Calculations with PBEsol in VASP are used to find at which thickness of a film with (100) faces the mean nearest-neighbour distance of Zr2N (rutile) equals 2.2115 Å, within 0.0020 Å. Calculations are available only at 5.4, 8.1, 10.7 and 13.4 Å.

The first run, at 10.7 Å, gives 2.2235 Å. The result lies above the target. Since one run cannot show the direction, a second one is made at 5.4 Å. It yields 2.1860 Å. The runs at 5.4 Å and 10.7 Å lie on either side of the target, so 8.1 Å, between them, is tried. It gives 2.2113 Å. This meets the target of 2.2115 Å within the tolerance, which ends the search.